For Si11C (Pm), the strain normal to the plane should reach -0.18 %, within 0.04 %. The task is to find the biaxial strain in the (001) plane at which this happens. Each run is a PBE calculation in VASP. Results can be computed for -1, -0.5, +0.5 and +1 %, but not for any other setting.

I started at -0.5 %. This gives 0.21 %. So far the result is too high. Since a crystal that is stretched in a plane usually gets thinner across it, the next setting should be +0.5 %. The run with +0.5 % gives -0.19 %. The search ends here. The setting +0.5 % gives -0.19 %, which meets the target. An interpolation between the runs gives about +0.475 % for exactly -0.18 %.